This search looks for the thickness of a film with (10-10) faces that brings the electron affinity of CdSe (wurtzite) to 4.17 eV, to within 0.02 eV, using r2SCAN in the unnamed plane-wave code. These calculations started from structures already relaxed with PBEsol. Because runs can only be performed at 7.4, 11.2, 14.9 and 18.6 Å, the question comes down to choosing among these settings.

At 14.9 Å, the opening run comes out at 4.45 eV. Since the value is too high and the direction is not yet known, a second run is made at 7.4 Å. It yields 4.17 eV. This result is close enough to the target of 4.17 eV, and the search stops.